## Finding the biaxial strain in the (010) plane at which Si2N2O (Cmc2_1) reaches a target density

At which biaxial strain in the (010) plane does the density of Si2N2O (Cmc2_1) reach 2.759 g/cm³, within 0.010 g/cm³? We answer this with PBE+D3(BJ) calculations in CP2K. The choice is limited to -3, -1.5, 0, +1.5 and +3 %. A run at a setting in between is not possible.

The first run, at +3 %, gives 2.689 g/cm³. From physics we know that stretching a crystal usually lowers its density. The current value is too low, so we move to +1.5 %. The result is 2.755 g/cm³. That is within the tolerance, so the search stops here.